## Search over share of Se replaced by S for a target volume per atom in AlGaIn2Se6 (R3)

This entry tracks a search over share of Se replaced by S for AlGaIn2Se6 (R3). The target is a volume per atom of 20.4 Å³ within 0.2 Å³, and each run uses PBE in GPAW. We can run at 0, 33.3, 50, 83.3 and 100 %, with nothing in between.

At 83.3 %, the first calculation returns 21.0 Å³.
The value lies above the target. Since one run cannot tell which direction helps, a second is made at 100 %, with 20.4 Å³.
Close enough to 20.4 Å³. Done after two runs.